Target: a band gap of 1.6 eV for AlGa3P4 (P-43m), to within 0.1 eV, by varying the share of P replaced by As. Calculations were done with PBE in GPAW. We can carry out calculations at 0, 25, 50, 75 and 100 %, and at no other settings.

The first run, at 75 %, gives 0.8 eV.

That is too low, and one run does not show which way to go, so we tried 25 % next, which gives 1.3 eV.

Right direction, not far enough: the run at 0 % yields 1.6 eV.

That is within the tolerance of the target, so the search stops here.